The share of Sn replaced by Si is sought at which the density of MgSnN2 (P3m1) comes to 4.43 g/cm³, to within 0.10 g/cm³. Runs use PBE with VASP. The answer is limited to the computed settings, which are 0, 33.3, 66.7 and 100 %.

At 66.7 %, the starting point, the result is 3.83 g/cm³. This is too low, and one run does not show which way to go, so a second run is made at 0 %. It gives 4.92 g/cm³. A linear estimate through the last two points gives about 30 %, so the next run is at 33.3 %. It yields 4.45 g/cm³. This is within the tolerance of the target, and the search ends after three runs.